We searched 12 crystals of space group P4/nmm for one with a Young's modulus of 137 GPa, to within 8 GPa. Candidates were calculated one after the other with SevenNet-0 in SevenNet. From earlier calculations, the mean nearest-neighbour distance of each candidate is known. We list these values here.

```
candidate  mean nearest-neighbour distance (Å)
CoPdGe                                   2.397
ZrHfN2                                   2.247
MnAlSi                                   2.430
CoNiPt                                   2.514
Hf2Cu3                                   2.696
MoO3                                     1.827
LiLaSb2                                  3.002
NdHS                                     2.599
ThSbS                                    2.816
YScN2                                    2.267
CoSiGe                                   2.374
ZrSeO                                    2.448
```

For crystals of space group P4/nmm, earlier results indicate that the Young's modulus is mostly lower where the mean nearest-neighbour distance is larger. The choice of candidates follows this trend.

1. Starting with LiLaSb2, we obtain a Young's modulus of 57 GPa.
2. This is too low, so the next candidate should have a smaller mean nearest-neighbour distance. We chose Hf2Cu3, with a mean nearest-neighbour distance of 2.696 Å, which gives 78 GPa.
3. A straight line through the last two results puts the target at a mean nearest-neighbour distance of about 1.836 Å. Of the candidates left, MoO3 comes nearest (1.827 Å), and it gives 136 GPa.

With this result, the crystal is identified after three runs.